At which share of Sn replaced by Ge does the lattice parameter a of SnPbP2 (P3m1) reach 3.8652 Å, within 0.0100 Å? Calculations with r2SCAN+D3(BJ) in VASP 6.6.1 can answer this. Runs were possible at a fixed set of settings only. These were 0, 33.3, 66.7 and 100 %.

A first calculation at 100 % gives 3.8006 Å. The first run sat at one end of the range of settings, and its value was too low. That leaves only settings on one side. The next run uses 33.3 %. It gives 3.9254 Å.

Fitting a straight line to the last two runs gives about 65 %. So the next run is at 66.7 %. It gives 3.8614 Å. The target is reached at 66.7 %, where the result is 3.8614 Å.

All of these runs are collected in the table below. They appear in the order they were made.

```json
[
  {"share replaced (%)": 100, "a (Å)": 3.8006},
  {"share replaced (%)": 33.3, "a (Å)": 3.9254},
  {"share replaced (%)": 66.7, "a (Å)": 3.8614}
]
```